**Finding the pressure at which NaCl (rock salt) reaches a given maximum zone-centre phonon frequency without LO shift**

We want to find the pressure that brings the maximum zone-centre phonon frequency without LO shift of NaCl (rock salt) to 237.1 cm⁻¹, with a tolerance of 4.0 cm⁻¹, using PBEsol calculations in Quantum ESPRESSO 7.5. Only the settings 0, 2, 4 and 6 GPa are open to calculation, so the search proceeds over this list alone.

At 0 GPa, the starting point, the result is 166.8 cm⁻¹. With the first setting taken from one end of the range, the value it gives is too low, and so the search can only continue in one direction. Moving on to 2 GPa, we obtain 195.5 cm⁻¹. If the last two results are joined by a straight line, the target falls at about 4.9 GPa. We calculate at 4 GPa, the available setting nearest to it, and get 218.7 cm⁻¹. The straight line through the two latest runs meets the target at about 5.6 GPa. Taking the nearest available setting, 6 GPa, we find 238.3 cm⁻¹. This is within the tolerance of the target, so the search ends here.

For reference, every run from this exercise is collected in the following table in the order it was carried out.

```
pressure (GPa)  max. phonon at Γ, no LO shift (cm⁻¹)
0                                              166.8
2                                              195.5
4                                              218.7
6                                              238.3
```